Aim: find the biaxial strain in the (010) plane at which the strain normal to the plane of Al6Ni5Pd (C2/m) reaches 2.8 %, within 0.2 %. Calculations with SevenNet-l3i5 in SevenNet 0.13.0 answer this. Only the settings -1.5, -0.75, +0.75 and +1.5 % can be computed.

Start at +1.5 %. The run gives -2.3 %. The value is too low. We know that a crystal that is stretched in a plane usually gets thinner across it. So we move to +0.75 %. The result is -1.2 %. From the last two runs, a straight line puts the target at about -1.98 %. At -1.5 %, the closest setting, the run gives 2.7 %. This lies within the tolerance. The search is complete after three runs.